The question addressed is at which share of In replaced by Al the maximum zone-centre vibration frequency of GaIn2Te3 (C2/m) reaches 241.1 cm⁻¹, within 3.0 cm⁻¹. This is answered by PET-OMat-S calculations in UPET. Only the settings 25, 50, 75 and 100 % are available for the runs.

A first run was made at 100 %, giving 268.1 cm⁻¹.

As the value from the first run, made at the edge of the available settings, was too high, only settings on one side are left to be considered. The run with 75 % gives 246.9 cm⁻¹.

The direction of the last step was correct, but it did not go far enough. At 50 %, further on, 240.1 cm⁻¹ was obtained.

The result lies within the tolerance of the target, and no further runs are made. In total, three runs were required.

Interpolation between the runs places the exact value of 241.1 cm⁻¹ at about 53.7 %.